## Screening crystals of space group P2/m that contain copper for a wanted value of density

Problem: which of 12 crystals of space group P2/m that contain copper has a density of 8.847 g/cm³, within 0.200 g/cm³? I calculate the density with MACE-MPA-0 in MACE, one candidate at a time.

The mean atomic mass of each candidate is already known and listed below.

| candidate | mean atomic mass (u) |
|---|---|
| Cu4SiSnO8 | 37.78 |
| NiCuSe2S2 | 57.38 |
| GaCd4CuO6 | 56.58 |
| LaYCu2O4 | 52.36 |
| CoCuPt2 | 128.16 |
| ScAlCu2O4 | 32.88 |
| In4Cu7Au | 91.76 |
| Al8CoNi4Cu | 40.94 |
| Ni3Cu2Ag3Sn4 | 91.80 |
| GaInCu2O4 | 46.95 |
| Co2Cu | 60.47 |
| AlCuSO | 34.65 |

I choose using a trend from earlier results for crystals of space group P2/m that contain copper: where the mean atomic mass is higher, the density is mostly higher as well. First I calculate In4Cu7Au: 9.635 g/cm³. The result is above the target. Next I try Co2Cu, whose mean atomic mass is lower (60.47 u), and obtain 8.919 g/cm³. That is within tolerance: 8.919 g/cm³ for Co2Cu. I made two runs to get here.